Determination of the pressure yielding a specified lattice parameter a for ZnPb2Te3 (I4/mmm)

The question is at which pressure the lattice parameter a of ZnPb2Te3 (I4/mmm) comes to 4.497 Å, within 0.004 Å. It was answered by calculations with r2SCAN using VASP 6.6.1. Results can be obtained at 0, 0.5, 1 and 2 GPa, and at no other settings.

The calculation at 0 GPa, the first of the series, gave 4.539 Å. The result up to this point was too high. This, together with the fact that pressure usually shortens the lattice parameters, led to 0.5 GPa being calculated next, and 4.518 Å was obtained. According to a straight line through the two latest results, the target lies at about 1.00 GPa. At 1 GPa, the nearest possible setting, 4.498 Å was obtained. As this falls within the tolerance, no further settings were examined.